Selection from crystals that contain niobium on the basis of formation energy

A crystal with a formation energy of −2.2114 eV/atom, within 0.1000 eV/atom, was searched for among 15 crystals that contain niobium. To this end, the formation energy was computed with VASP, using PBEsol, for one candidate at a time. The following table gives the known mean atomic mass for each candidate.

```
candidate,structure,mean atomic mass (u)
NbCoRu,Imma,84.30
TiNb4AlC2,P-6m2,58.81
Nb2CO,R-3m,53.46
TaNbP2,Fmm2,83.95
ZrHfNbAlO8,I-4,43.13
Zr2HfNbN4,R3m,63.73
LiNbCrO4,P4_322,30.83
NbGe2,I4/mmm,79.39
NbWSi4,C2/m,64.85
Nb2CN,Pmmn,52.96
YNbO4,P2_1,40.97
TiNbWMoO8,Pm,45.71
NbVSi2,R-3m,50.00
NbRuO4,I-4m2,43.00
Nb4VC2N3,P-6m2,48.86
```

Earlier results for crystals that contain niobium show that those with a higher mean atomic mass mostly have a higher formation energy. This trend was used to guide the choice of candidates.

1. Initially, Nb2CN was calculated, and its formation energy was found to be −0.9449 eV/atom.
2. The value being above the target, the next candidate was LiNbCrO4, which has a lower mean atomic mass (30.83 u). It gave −2.2309 eV/atom.

This crystal is therefore the one that was sought, and the search was ended.